**On the share of Si replaced by Ge required for a given lattice parameter b of NiPdIr2Si4 (Pm)**

For NiPdIr2Si4 (Pm), the share of Si replaced by Ge is sought at which the lattice parameter b equals 3.593 Å within a tolerance of 0.009 Å. The calculations are done with PBEsol in VASP 6.6.1. Runs are possible at 0, 25, 50, 75 and 100 %, and at no intermediate or other setting.

At 75 %, the first calculation yields 3.537 Å. This value is too low. Since a single run does not show in which direction to move, a second run is made at 50 %. It gives 3.517 Å.

Since the last step went the wrong way, 100 %, on the opposite side, is tried next. The result is 3.588 Å. This result is acceptable within the tolerance, which ends the search.